Finding the biaxial strain in the (001) plane at which NbCoRuMo (Pmmm) reaches a target density of states near the Fermi level

The biaxial strain in the (001) plane is sought at which the density of states near the Fermi level of NbCoRuMo (Pmmm) reaches 1.15 states/eV per atom, within 0.01 states/eV per atom. This is answered by calculations with PBE in GPAW 26.7.0. Runs are possible only at -2.4, -1.2, 0, +1.2 and +2.4 %.

First, 0 % is tried. It gives 1.10 states/eV per atom. This result is too low. To find the direction, a second run is needed. At +2.4 %, it gives 1.18 states/eV per atom.

By a linear estimate, about +1.5 % is needed. This is rounded to +1.2 %. There, 1.15 states/eV per atom is obtained. The result is close enough to 1.15 states/eV per atom, and the search is complete.